For BP (wurtzite), the biaxial strain in the (0001) plane giving a mean nearest-neighbour distance of 1.942 Å within 0.003 Å is sought by calculation (PBE, VASP 6.6.1). Settings that can be run are limited to -2, -1, 0, +1 and +2 %.

At 0 % the first run gives 1.963 Å. The value is too high. Stretching a crystal usually moves its atoms apart, so the search moves to -2 %, which gives 1.933 Å. A straight line through the last two runs reaches the target at about -1.4 %. Nearest available setting -1 %: 1.948 Å. The target 1.942 Å falls between the results of the neighbouring settings -2 % and -1 %. Neither is within tolerance. Best available: -1 %, 1.948 Å. By linear interpolation the target would be reached near -1.4 %.